### Dependence of the volume per atom of BP (zinc blende) on the share of P replaced by Sb and search for a target value

The share of P replaced by Sb at which the volume per atom of BP (zinc blende) reaches 12.30 Å³, within 0.30 Å³, is determined from calculations with PET-MAD-S 1.6+D3(BJ) in UPET. The set of settings for which runs are possible is limited to 0, 25, 50, 75 and 100 %.

The first calculation, at 100 %, gives 17.82 Å³.
A value that was too high was obtained at the extreme setting used first, so that only one side of the range was left to be searched. The calculation with 75 % gave 15.99 Å³.
A linear estimate from the last two runs places the target at about 25 %. The calculation is therefore performed at 25 %, the closest available setting, and yields 12.92 Å³.
Although the last step was in the correct direction, it was too small. A run at 0 %, further along, yields 11.56 Å³.
Neither 0 % nor 25 % gives a result within the tolerance of the target, although these neighbouring settings bracket 12.30 Å³. The closest result is that of 25 %, 12.92 Å³. By linear interpolation, the target would be reached at about 14 %.